## Searching over the share of Ge replaced by C for a chosen mean nearest-neighbour distance of Si3Ge2Sn (Cm)

Using rev-vdW-DF2 in CP2K 2026.2, I searched for the share of Ge replaced by C at which Si3Ge2Sn (Cm) has a mean nearest-neighbour distance of 2.3004 Å, within 0.0200 Å. As for the grid, it covers 0, 25, 50, 75 and 100 % and nothing in between, since no other settings could be run.

At 50 %, the first calculation comes out at 2.1503 Å. To see which way to go from a value that is too low, a second run at 100 % is needed. It gives 1.9759 Å. Based on a straight line through the previous two runs, about 7 % should do it. Running at 0 %, the nearest option, gives 2.4490 Å. The last two results, joined by a straight line, hit the target at roughly 31 %. So next is 25 %, giving 2.3050 Å. Close enough: the result is within tolerance, and four runs were needed in total.